For Nb2Ru9Mo (P4/mmm), we seek the pressure at which the volume per atom comes to 14.37 Å³ within 0.02 Å³, using PBE calculations in VASP. Calculations are available only at 0, 2, 4 and 6 GPa, so the answer must be chosen from these settings.

A first calculation at 2 GPa yields 14.48 Å³. Because pressure lowers the volume per atom, a value that is too high calls for a move to 4 GPa. That setting gives 14.38 Å³. This meets the target of 14.37 Å³ within the tolerance, and no further runs are needed.